Which pressure sets the mean nearest-neighbour distance of MgZnPbS3 (Imm2) to a given value

For MgZnPbS3 (Imm2), I searched for the pressure that gives a mean nearest-neighbour distance of 2.539 Å within 0.002 Å, using MACE-MPA-0+D3(BJ) in MACE. There are no runs outside 0, 2, 4 and 6 GPa, so intermediate settings cannot be checked.

A first run at 0 GPa yields 2.555 Å.

The value so far is too high. Since pressure usually brings the atoms closer together, the next setting to try is 2 GPa, which gives 2.538 Å.

That is close enough to 2.539 Å to be within the tolerance, so no further runs are needed.

If exactly 2.539 Å is wanted, interpolating the runs gives roughly 1.88 GPa.